### Adjusting pressure to set the lattice parameter a of RbN3 (P4/mmm)

Calculations with SCAN in GPAW were used to find the pressure that brings the lattice parameter a of RbN3 (P4/mmm) to 3.3652 Å within 0.0200 Å. Calculations are available only at 0, 4, 8 and 12 GPa.

The first run, at 0 GPa, gives 3.6967 Å. The result is too high. The side of the next step is fixed by the fact that pressure usually shortens the lattice parameters, and the run at 4 GPa gave 3.4908 Å. The last two results, connected by a straight line, meet the target at about 6.4 GPa. At 8 GPa, the closest available setting, the result is 3.3565 Å. This is within the tolerance, and the search ends after three runs.